**Finding the share of Pd replaced by Au at which Pd (fcc) reaches a wanted lattice parameter a**

We look for the share of Pd replaced by Au at which Pd (fcc) has a lattice parameter a of 4.163 Å (to within 0.010 Å), using PBE in the unnamed code. Runs can be performed at 0, 25, 50, 75 and 100 %, but not at any intermediate setting.

Our first run is at 50 % and gives 4.047 Å.

This is too low, and one run does not show which way to go, so we try 100 %, which gives 4.159 Å.

This matches the target of 4.163 Å within the tolerance, so the search ends.